Which of the crystals of three elements has the wanted effective hole mass

Which of 13 crystals of three elements has an effective hole mass of 2.51 mₑ, to within 0.08 mₑ? The effective hole mass is calculated with LDA in VASP, one candidate at a time. Each candidate has a known minimum direct gap from earlier calculations. They are as follows.

```
candidate          minimum direct gap (eV)
HgSnS3 (R-3)                          0.58
Zn6SnO8 (Fm-3m)                       1.21
TiSi2O6 (C222)                        4.33
Sr2Bi2Se5 (P-3m1)                     0.50
W2Pb3O9 (R-3c)                        2.86
Ga5As4P (I-4)                         0.78
YTaO4 (P-4m2)                         2.76
Y2CdSe4 (spinel)                      0.39
NaICl2 (R-3m)                         2.21
LuTaO4 (Pc)                           3.60
ZnHgF4 (Cmmm)                         1.14
PtSnS4 (P2/m)                         0.90
BeTeO4 (I-4)                          2.79
```

Earlier results suggest a rule for crystals of three elements. Those with a larger minimum direct gap mostly show a larger effective hole mass, and the next candidate is picked accordingly.

1. The search starts with YTaO4, whose effective hole mass comes out at 1.29 mₑ.
2. The result falls short. Choosing a larger minimum direct gap leads to LuTaO4 (3.60 eV), which gives 2.46 mₑ.

The crystal matches the target of 2.51 mₑ, so no further crystals need checking.